## Choice of a crystal with a prescribed minimum direct gap from crystals that contain beryllium

I searched 10 crystals that contain beryllium for a minimum direct gap of 4.104 eV within 0.200 eV. The minimum direct gap of each candidate was computed individually with r2SCAN in VASP 6.6.1.

I list below the volume per atom of the candidates, as known from earlier calculations.

| candidate | structure | volume per atom (Å³) |
|---|---|---|
| BeTe | zinc blende | 22.696 |
| ZnBe2F6 | C222 | 14.850 |
| KBe2BH2O3 | R32 | 11.106 |
| Mg2BeSeS2 | P3m1 | 20.904 |
| BeHg2PbTe4 | R3m | 34.576 |
| Zn2BeSe2S | Imm2 | 19.762 |
| BeCdSi2P4 | I-4 | 18.880 |
| MgBe3O4 | I-42m | 7.954 |
| BeSe | rock salt | 14.860 |
| BeF2 | P6_222 | 12.143 |

Earlier results show a tendency among crystals that contain beryllium: a larger volume per atom mostly goes with a smaller minimum direct gap. This served as a guide for the choice.

I began with MgBe3O4, which gave 6.681 eV. As the result was above the target, the next candidate needed a larger volume per atom. ZnBe2F6, with 14.850 Å³, gave 6.718 eV. The result for ZnBe2F6 moved away from the target, against the rule of thumb, so the volume per atom is not all that counts. To bring the value down, I chose BeTe, whose volume per atom is larger at 22.696 Å³. Its result was 4.032 eV. That places the crystal within the tolerance, and the search among the candidates ended there.